## Screening crystals that contain chlorine for one particular effective electron mass

Among 9 crystals that contain chlorine, we look for an effective electron mass of 1.461 mₑ, within 0.020 mₑ. Calculations with AM05 in SIESTA 5.4.2 handle one candidate at a time.

The following table shows the band gap of each candidate. These values come from earlier calculations.

```
candidate,structure,band gap (eV)
Ca3PCl3,Pm-3m,1.768
Rb2TeCl6,Fm-3m,2.491
K4I3Cl,Pm-3m,4.256
KCuCl2,P4/mmm,0.441
Ca3BiCl3,Pm-3m,1.823
Mg4PNCl2,I-4m2,1.488
CsClO3,R3m,4.946
BaBi2Cl8,C2/m,2.441
Mg4AsNCl2,I-4m2,1.142
```

Past calculations on crystals that contain chlorine point to a trend. A larger band gap mostly comes with a larger effective electron mass. This guides the choice of candidates.

The search opens with Rb2TeCl6. Its effective electron mass is 0.643 mₑ. The result falls short. We turn to a crystal with a larger band gap: CsClO3, at 4.946 eV. Its result is 1.454 mₑ. That makes this crystal the answer. It took two runs to find it.